Goal: which of 14 crystals that contain chlorine has a minimum direct gap of 2.8 eV, within 0.1 eV? Minimum direct gap calculated one candidate at a time, with rev-vdW-DF2 in Quantum ESPRESSO. Candidates and their mean atomic mass, known in advance:

| candidate | structure | mean atomic mass (u) |
|---|---|---|
| MgCl2 | CdI2 type | 31.7 |
| Li2ICl | Amm2 | 44.1 |
| CaGeCl4 | P4/nmm | 42.4 |
| SnPbCl4 | P2/m | 78.0 |
| PCl3 | P6_3 | 34.3 |
| ZnCl2 | R-3m | 45.4 |
| Sn2SbS2Cl3 | Cmc2_1 | 66.2 |
| GaInBr2Cl2 | C2/m | 69.2 |
| HgCl2 | R-3m | 90.5 |
| SnCl2 | Pnma | 63.2 |
| TeCl4 | I4_1/amd | 53.9 |
| HgCl2 | P4_2/nmc | 90.5 |
| CdPbCl4 | P2/m | 76.9 |
| Ge3Cl8 | P2_1/c | 45.6 |

Among crystals that contain chlorine, earlier results link a higher mean atomic mass to a smaller minimum direct gap in most cases. The choice follows this.

PCl3 first. Result: 3.9 eV.

The value is too high. With a higher mean atomic mass of 53.9 u, TeCl4 is next and gives 2.9 eV.

This crystal is the one we wanted. Search done after two runs.